# A target bulk modulus among crystals of space group Fd-3m

The goal is to find, among 10 crystals of space group Fd-3m, a crystal whose bulk modulus is 185 GPa to within 6 GPa. The bulk modulus was computed with PBEsol in the unnamed code, candidate by candidate. Here is the mean nearest-neighbour distance for each candidate, taken from earlier calculations:

\begin{tabular}{lr}
\hline
candidate & mean nearest-neighbour distance (Å) \\
\hline
Lu2Ge2O7 & 1.96 \\
In3Te4 & 2.88 \\
Al3Te4 & 2.69 \\
Ti2C & 2.09 \\
Ni3S4 & 2.18 \\
RbIn & 3.53 \\
La2Zr2O7 & 2.16 \\
Si2C & 2.04 \\
Ga3Te4 & 2.71 \\
Ti2Sb2O7 & 2.03 \\
\hline
\end{tabular}

Among crystals of space group Fd-3m, the earlier data show mean nearest-neighbour distance and bulk modulus mostly moving in opposite directions: a larger mean nearest-neighbour distance usually means a lower bulk modulus. The choice of candidates follows that. I started with Si2C, which gives 122 GPa. Too low means going to a smaller mean nearest-neighbour distance. For Lu2Ge2O7 (mean nearest-neighbour distance 1.96 Å) the result is 214 GPa. That's above the target. Next is Ti2Sb2O7, whose mean nearest-neighbour distance is larger at 2.03 Å, and it gives 183 GPa. So the answer is Ti2Sb2O7, with 183 GPa (185 GPa wanted), found after three runs.